The question was which of 10 crystals of three elements had a formation energy of -0.355 eV/atom, within 0.030 eV/atom. We calculated the formation energy one candidate at a time, with PBEsol in VASP. The table below gave the mean nearest-neighbour distance for every candidate, taken from earlier calculations.

```
candidate,structure,mean nearest-neighbour distance (Å)
Cd2SeS,Pmn2_1,2.55
NbAl10Co,R-3,2.67
CaZn5Te6,P-31m,2.85
SrHfO2,R3m,2.12
CuRuMo2,P4mm,2.61
ZrZnCu2,Heusler,2.65
Ag3Au3Sb2,Pmm2,2.87
KSnSb,P6_3mc,3.11
NbRhGe,half-Heusler,2.56
CdGeBi2,P-4m2,3.01
```

For crystals of three elements, earlier results suggested that when the mean nearest-neighbour distance was larger, the formation energy was mostly higher too. That steered the choice. First up was CdGeBi2. Its formation energy was 0.152 eV/atom. Since the result was above the target, we moved to a smaller mean nearest-neighbour distance and took CaZn5Te6 (2.85 Å), which gave -0.342 eV/atom. That result met the target, and we were done after two runs.